At which biaxial strain in the (001) plane does the band gap of Cs3RbCl4 (Cmmm) come to 6.12 eV, within 0.01 eV? Calculations with HSE06@PBE in GPAW 26.7.0 answer this. The crystal structures were relaxed beforehand with a different method, PBE. Calculations can be carried out for -1, 0, +1 and +2 % only, and at no other setting.

A first calculation at 0 % returns 6.21 eV. With the value too high and no direction yet known, the next setting is +2 %. Result: 6.02 eV. From a straight line through the two latest results, the target falls at roughly +0.9 %. The closest available setting is +1 %. It yields 6.12 eV. The result meets the target of 6.12 eV within tolerance. The search ends after three runs.